Which thickness of a film with (110) faces gives FePt (P4/mmm) a net spin moment per atom of 1.80 μB, within 0.01 μB? Calculations with PBEsol, carried out in GPAW, settle this. No settings other than 3.8, 5.7, 7.6 and 9.5 Å can be run.

The initial run is made at 5.7 Å and gives 1.75 μB.

The value so far falls short of the target. To find the direction, a second run is made at 3.8 Å, which gives 1.79 μB.

The target of 1.80 μB is thus met within the tolerance. The search ends after two runs.